### A target formation energy among crystals of the NiAs type

Target: a formation energy of -0.454 eV/atom, within 0.030 eV/atom, among 10 crystals of the NiAs type. Each candidate is calculated with PBE+D3(BJ) in CP2K, one after the other. For each candidate, the volume per atom is already known from earlier calculations:

```
candidate  volume per atom (Å³)
ZnSe                     18.861
InTe                     30.040
BiSb                     32.203
CdSe                     23.087
CaSi                     24.048
ZnS                      16.262
AlN                       8.377
InSn                     29.130
CuSn                     18.994
AuSn                     23.134
```

Earlier results for crystals of the NiAs type show that those with a larger volume per atom mostly have a higher formation energy. The search uses this to choose the next candidate.

1. For BiSb, the first candidate, the result is 0.083 eV/atom.
2. Too high. The next candidate, CdSe, has a smaller volume per atom of 23.087 Å³ and gives -0.473 eV/atom.

The result is close enough to the target, and the search stops at this crystal.